## Tuning the volume per atom of Si3GeC2 (Cm) by pressure

Using GPAW 26.7.0 with PBEsol, the search determines the pressure at which the volume per atom of Si3GeC2 (Cm) equals 12.38 Å³, within a tolerance of 0.08 Å³. Calculations are limited to a fixed set of settings, namely 0, 3, 6 and 9 GPa.

The first run, at 0 GPa, gives 13.89 Å³. The value obtained so far is too high. Because pressure lowers the volume per atom, the search moves to 6 GPa, which gives 12.58 Å³. The last step moved the value in the right direction but not far enough, so the next run goes further, to 9 GPa, and gives 12.35 Å³. This result lies within the tolerance around the target of 12.38 Å³, so the search stops here after three runs. If the results are interpolated, exactly 12.38 Å³ corresponds to a setting of about 8.61 GPa.

All of these runs are collected in the following table, in the sequence in which they were carried out.

| pressure (GPa) | volume per atom (Å³) |
|---|---|
| 0 | 13.89 |
| 6 | 12.58 |
| 9 | 12.35 |